The question is at what share of Te replaced by S the Young's modulus of BeTe (zinc blende) reaches 130.5 GPa, to within 3.0 GPa. It is answered by calculations with PET-OMAD-S in UPET. We can run at 0, 25, 50, 75 and 100 % and at no other settings.

First run at 100 %: 153.2 GPa.

Value too high on the first run, at the limit of the range. With only one side left to try, 75 % is the obvious next step. It returns 129.6 GPa.

This meets the target of 130.5 GPa to within the tolerance, and the search ends.